You want to know which of 13 crystals that contain hafnium comes to a Young's modulus of 379.07 GPa, give or take 10.00 GPa. I work through them one at a time with PET-OMAD-S in UPET 0.3.1. Here is the formation energy for each candidate, as known from earlier calculations.

```json
[
  {"candidate": "HfTa3Si8", "structure": "Amm2", "formation energy (eV/atom)": -0.4646},
  {"candidate": "Hf4ZnGa6Ag", "structure": "C2/m", "formation energy (eV/atom)": -0.3902},
  {"candidate": "HfAlPd2", "structure": "P6_3/mmc", "formation energy (eV/atom)": -0.8459},
  {"candidate": "Hf5SiN8", "structure": "F-43m", "formation energy (eV/atom)": -1.5915},
  {"candidate": "Zr3HfSi8", "structure": "Cm", "formation energy (eV/atom)": -0.7390},
  {"candidate": "HfTiSi4", "structure": "F222", "formation energy (eV/atom)": -0.6114},
  {"candidate": "HfTi3N4", "structure": "Pm-3m", "formation energy (eV/atom)": -1.9313},
  {"candidate": "HfTaC2", "structure": "P4/nmm", "formation energy (eV/atom)": -0.8790},
  {"candidate": "HfTaC2", "structure": "P4/mmm", "formation energy (eV/atom)": -0.8893},
  {"candidate": "Hf4CN2", "structure": "I-4m2", "formation energy (eV/atom)": -1.4478},
  {"candidate": "HfTa2Nb2C5", "structure": "Cm", "formation energy (eV/atom)": -0.7546},
  {"candidate": "Mg4HfN4", "structure": "P-43m", "formation energy (eV/atom)": -0.8374},
  {"candidate": "Sc2HfN3", "structure": "Immm", "formation energy (eV/atom)": -2.1316}
]
```

Among crystals that contain hafnium, a higher formation energy mostly goes with a lower Young's modulus, according to earlier results. That guides which candidate I try. My first calculation is for Zr3HfSi8 and gives 224.71 GPa. That is too low, so I take a crystal with a lower formation energy next: Hf5SiN8, whose formation energy is -1.5915 eV/atom. It gives 275.66 GPa. The value is too low. Next is Sc2HfN3, with a lower formation energy of -2.1316 eV/atom, and it gives 413.84 GPa. From the last two results, a straight line gives about -1.9957 eV/atom for the formation energy. I take HfTi3N4 (-1.9313 eV/atom), the nearest candidate left, and get 383.43 GPa. This lies within the tolerance, so the search ends with this crystal after four runs.